Selecting from crystals that contain bromine by formation energy

This section identifies which of 10 crystals that contain bromine has a formation energy of -0.87 eV/atom, within 0.06 eV/atom. We calculated candidates one by one with PBEsol in VASP. We list below the mean nearest-neighbour distance of each candidate. The values come from earlier calculations.

```
candidate              mean nearest-neighbour distance (Å)
Cu4I3Br (P-43m)                                      2.505
Li3Ag3H5Br (P3m1)                                    2.130
CsBr (CsCl type)                                     3.678
Cs2Pb2Br3Cl3 (Pmmm)                                  3.087
CsKSI3Br3 (R3m)                                      2.831
Cs2AgBiI4Br2 (I4/mmm)                                3.102
Li4BrN (R-3m)                                        2.099
CsGeI2Br (Cm)                                        2.934
Ag4I3Br (Pm-3m)                                      2.957
Cs3BrCl2 (P-6m2)                                     3.479
```

For crystals that contain bromine, earlier results show that the formation energy is mostly lower where the mean nearest-neighbour distance is larger. The search made use of this.

For CsBr, the first candidate, the formation energy is -1.90 eV/atom. To raise the result, we chose CsGeI2Br, whose mean nearest-neighbour distance is smaller (2.934 Å). This gives -1.09 eV/atom. A straight line through the last two results puts the target at a mean nearest-neighbour distance of about 2.732 Å. Of the remaining candidates, CsKSI3Br3 comes nearest (2.831 Å). It gives -0.90 eV/atom. This is the crystal that was sought.